Of 12 crystals that contain magnesium, the one whose minimum direct gap equals 4.6 eV to within 0.1 eV is to be identified. Calculations are done singly, with PBE0@PBE using GPAW 26.7.0. The structures used here are those obtained from a relaxation with PBEsol.

The candidates and their known values of the mean atomic mass are listed below.

```
candidate    structure  mean atomic mass (u)
MgZnO2        I4_1/amd                 30.42
Mg2ZnO3         I4/mmm                 27.00
LiMg14SbO16     P4/mmm                 22.65
MgCdHgS3          P3m1                 72.25
MgZn5O6             R3                 37.27
MgZnCd2O4         P3m1                 47.31
MgCd3O4           Amm2                 53.19
MgZnGa4O8        F-43m                 35.47
Mg7HgTe2Se6       Amm2                 68.73
MgZnTe2             Cm                 86.22
Mg3B2O6           Pnnm                 17.32
MgAl2Se2S2          C2                 42.90
```

For crystals that contain magnesium, previous results indicate that the minimum direct gap is mostly smaller when the mean atomic mass is higher. This is used to order the candidates.

For MgZnTe2, the first candidate, the calculation gave 3.1 eV. As the value is too low, the search moved to a lower mean atomic mass, choosing Mg7HgTe2Se6 (68.73 u). The calculation gave 3.0 eV. Against expectation, Mg7HgTe2Se6 gave a result further from the target. The mean atomic mass does not account for everything, and the search goes on. As the value is too low, the search moved to a lower mean atomic mass, choosing MgZnCd2O4 (47.31 u). The calculation gave 2.1 eV. The rule of thumb did not hold for MgZnCd2O4, whose result lies further from the target. The mean atomic mass alone is not decisive, so the search proceeds. As the value is too low, the search moved to a lower mean atomic mass, choosing Mg3B2O6 (17.32 u). The calculation gave 8.4 eV. A linear estimate from the last two results placed the target at a mean atomic mass of about 35.41 u. The nearest candidate left was MgZnGa4O8 (35.47 u), which gave 5.5 eV. The straight line through the two latest results met the target at a mean atomic mass of about 41.10 u, and MgAl2Se2S2, at 42.90 u, was the nearest candidate left. It gave 4.6 eV. This identifies the crystal in question, and no further candidates were examined.